### Finding a target band gap among crystals that contain caesium

Which of 11 crystals that contain caesium has a band gap of 1.44 eV, within 0.20 eV? We calculate the band gap with PBEsol in VASP, one candidate at a time. Earlier calculations give the formation energy of each candidate, as the following table lists.

| candidate | structure | formation energy (eV/atom) |
|---|---|---|
| CsAu3O2 | P-3m1 | -0.3912 |
| Cs2Al2Br3Cl3 | Fmm2 | -1.4715 |
| CsKSnF6 | P3m1 | -2.7557 |
| Cs2Ge2Br3Cl3 | P-4m2 | -1.3190 |
| CsNaSe | P4/nmm | -0.8001 |
| CsRb3I2Br2 | I4mm | -1.7327 |
| CsCuBrCl2 | Cmcm | -1.1157 |
| CsKF2 | P4/mmm | -2.6492 |
| Cs2Tl2Br3Cl3 | Fmm2 | -1.2962 |
| Cs2HgGeBr6 | P4/mmm | -1.2027 |
| CsPbF3 | cubic perovskite | -2.5078 |

Among crystals that contain caesium, a higher formation energy mostly goes with a smaller band gap, as earlier results show. The search uses this to choose its candidates.

A first calculation for Cs2Tl2Br3Cl3 yields 0.36 eV.

A lower formation energy should raise the value, so we try CsRb3I2Br2 (-1.7327 eV/atom) and find 3.40 eV.

From a straight line through the last two results, the target corresponds to a formation energy of about -1.4513 eV/atom. Of the crystals left, Cs2Al2Br3Cl3 (-1.4715 eV/atom) fits best and returns 1.27 eV.

With this result, the search has found the crystal it needs.